We search 10 crystals of space group R3c for one with an elastic constant C33 of 197 GPa. A deviation of up to 10 GPa is accepted. Each candidate is calculated in turn with PET-OMat-S in UPET 0.3.1.

For each candidate, earlier calculations provide the mean nearest-neighbour distance. The table collects these values.

```
candidate  mean nearest-neighbour distance (Å)
MnSnO3                                    2.09
MnPtO3                                    2.07
Zr3CN                                     2.28
Au3PS3                                    2.25
LiNbO3                                    1.94
Ag3BiS3                                   2.46
ZnSiO3                                    1.84
CoSnO3                                    2.06
TiIrO3                                    2.01
CrCoO3                                    1.94
```

Among crystals of space group R3c, a larger mean nearest-neighbour distance mostly goes with a lower elastic constant C33. Earlier results show this. We use it to choose the next candidate.

The first crystal tried is Au3PS3. The result is 37 GPa. This is below the target. A smaller mean nearest-neighbour distance should help. TiIrO3 has a mean nearest-neighbour distance of 2.01 Å, and its result is 281 GPa. The last two results define a straight line. That line reaches the target at a mean nearest-neighbour distance of about 2.09 Å. Of the candidates left, MnSnO3 is nearest (2.09 Å). It yields 201 GPa. This is within the tolerance of the target. This crystal is the one we were looking for.